For ZnBeS2 (P-4m2), the strain along [100] under uniaxial stress is varied until the volume per atom comes to 16.598 Å³ within 0.006 Å³, with each run calculated by PBEsol in GPAW 26.7.0. At present, the calculations can be carried out at -0.5, 0, +0.5 and +1 % only.

The first run, at 0 %, gives 16.634 Å³.

The value so far is too high. Because stretching a crystal usually gives it more volume, the next run uses -0.5 %, which gives 16.594 Å³.

This lies within the tolerance, so the search ends here.